Selecting from crystals of four elements a crystal of given band gap

Among 12 crystals of four elements, we look for one whose band gap comes to 1.263 eV within 0.090 eV, calculating the band gap with SCAN in VASP 6.6.1 for one candidate after another. All structures had first been relaxed with PBEsol, and the present calculations were carried out on these relaxed structures. The table below lists the mean atomic mass, already known, for each of the candidates.

\begin{tabular}{lrr}
\hline
candidate & structure & mean atomic mass (u) \\
\hline
Mg2ZnCdO4 & P3m1 & 36.30 \\
SrMnPbBi & I4/mmm & 139.68 \\
YScGaN3 & P3m1 & 40.93 \\
CoNi2IrSi4 & Pm & 60.11 \\
Ga2CuAgO4 & P-6m2 & 46.86 \\
BaSrTi2O6 & Pmm2 & 41.67 \\
Ge3TeSeS & Cm & 76.09 \\
SnPbSeS & C2 & 109.24 \\
SrZr2PbO6 & P4/mmm & 57.33 \\
HgSnTeSe & R3m & 131.47 \\
Hf2TiVO8 & Cmm2 & 48.65 \\
Mn2SiTeO7 & Cm & 34.32 \\
\hline
\end{tabular}

Earlier results for crystals of four elements show that those with a higher mean atomic mass mostly have a smaller band gap. This guides the choice among the candidates.

1. Taking Mg2ZnCdO4 as the first candidate, we obtain a band gap of 1.369 eV.
2. The value is above the target, and the next candidate is therefore YScGaN3, whose mean atomic mass of 40.93 u is higher. Its result is 1.203 eV.

With this value inside the tolerance, the crystal in question has been found.